The aim is to find, among 11 crystals of space group Cm, one with a density of 5.596 g/cm³ ± 0.300 g/cm³. Candidates are calculated one by one with PBE in the unnamed code. The candidates and their known mean atomic mass are listed here.

| candidate | mean atomic mass (u) |
|---|---|
| YSc2Ga3N6 | 39.34 |
| TaNb2N3 | 68.13 |
| AlGaIn2AsP3 | 61.77 |
| CdHgS2 | 94.28 |
| Zn6Al3GaO12 | 33.41 |
| Ga3As2P | 65.00 |
| Y4AlGaN6 | 44.70 |
| ScAlIn4N6 | 51.27 |
| Si7Ge2C | 35.39 |
| AlGaIn2S6 | 51.87 |
| MnFe4Pd11 | 90.56 |

In earlier results for crystals of space group Cm, mean atomic mass and density mostly rise together. We pick candidates with this in mind.

1. The search begins with MnFe4Pd11. The calculated density is 10.259 g/cm³.
2. This is too high. A crystal with a lower mean atomic mass is next: ScAlIn4N6, with 51.27 u. It gives 5.762 g/cm³.

This crystal matches the target. No further candidates are needed.